Using r2SCAN+SOC in the unnamed code, we calculate the density of states near the Fermi level of 15 crystals of space group Fmm2 one after the other until one reaches 0.73 states/eV per atom within 0.02 states/eV per atom. The starting point is the volume per atom of each candidate, which earlier calculations supply as follows.

| candidate | volume per atom (Å³) |
|---|---|
| V3MoSi2 | 13.461 |
| Ti3MoSi2 | 15.040 |
| ZnCu2PbSe2S2 | 22.155 |
| Co2Sn3Pb | 18.638 |
| Zr3WSi2 | 17.758 |
| Ta3WSi2 | 15.590 |
| Ta3NbSi2 | 16.072 |
| ZrTa3Si2 | 16.705 |
| Zr3MoSi2 | 17.834 |
| ZrHfTa2Si2 | 17.209 |
| Ta3MoSi2 | 15.620 |
| ZrTa2MoSi2 | 16.344 |
| TiTa3Si2 | 15.822 |
| V3WSi2 | 13.452 |
| HfTa3Si2 | 16.510 |

The choice of the next candidate follows a trend seen in earlier results for crystals of space group Fmm2: a larger volume per atom mostly comes with a lower density of states near the Fermi level.

For V3WSi2, our first candidate, the calculation yields 0.93 states/eV per atom. Too high a value calls for a larger volume per atom. With 15.822 Å³, TiTa3Si2 fits, and its calculation yields 0.57 states/eV per atom. From a linear estimate through the last two points, the target requires a volume per atom near 14.769 Å³. The nearest remaining candidate is Ti3MoSi2, at 15.040 Å³, which gives 0.73 states/eV per atom. The crystal therefore satisfies the condition, and the search stops here.